The task is to find the strain along [001] under uniaxial stress that gives Ba2ZrTiO6 (Fm-3m) a mean nearest-neighbour distance of 2.167 Å. The result may differ from the target by 0.002 Å. Each run uses PBEsol in Quantum ESPRESSO. Calculations are available only at -3.6, -2.4, -1.2 and 0 %.

The first setting tried is -3.6 %. The calculation gives 2.143 Å.
The last value was too low. It is known that stretching a crystal usually moves its atoms apart. We therefore try -2.4 %. With this setting the result is 2.153 Å.
A straight line through the last two runs reaches the target at about -0.7 %. The nearest available setting is -1.2 %. It gives 2.163 Å.
The direction was right, but the step was too short. We go further, to 0 %. This gives 2.173 Å.
Settings -1.2 % and 0 % sit next to each other in the range. Their results bracket the target of 2.167 Å. Yet both are outside the tolerance. We report -1.2 % as the closest, with 2.163 Å. A linear estimate between them gives about -0.7 %.